The question is which of 12 crystals of space group C2/m that contain nickel reaches a minimum optical phonon frequency of 115.5 cm⁻¹ within 3.0 cm⁻¹. Calculations with PET-OMat-S in UPET address one candidate at a time. The bulk modulus of each candidate is known from earlier calculations:

```
candidate  bulk modulus (GPa)
MnNiPd2O4              145.21
Zn5Ni4Pt               151.91
FeNiB8                 231.32
Ni3Pd2                 181.91
CoNi2Pt                179.34
Al3Ni2Cu3              118.90
Fe2NiPt                167.08
MnCoNi2                135.20
Cd2Ni3Sn2               83.11
ZnGa4Ni                 70.69
FeNi6                  169.69
FeNi7                  183.00
```

Guide for the choice: in earlier results on crystals of space group C2/m that contain nickel, those with a higher bulk modulus mostly had a higher minimum optical phonon frequency.

The search begins with Al3Ni2Cu3, which gives 68.6 cm⁻¹. The value is too low. FeNi7, with a higher bulk modulus of 183.00 GPa, comes next and gives 142.7 cm⁻¹. Linear estimate: target at bulk modulus ≈ 159.47 GPa. The closest remaining candidate, Zn5Ni4Pt at 151.91 GPa, gives 70.8 cm⁻¹. From a straight line through the last two points, the target corresponds to a bulk modulus of about 171.24 GPa. FeNi6, at 169.69 GPa, comes nearest among those left and yields 133.8 cm⁻¹. A straight line through the last two results puts the target at a bulk modulus of about 164.53 GPa. Nearest among those left: Fe2NiPt (167.08 GPa), giving 115.3 cm⁻¹. This crystal satisfies the search for 115.5 cm⁻¹. Total: five runs.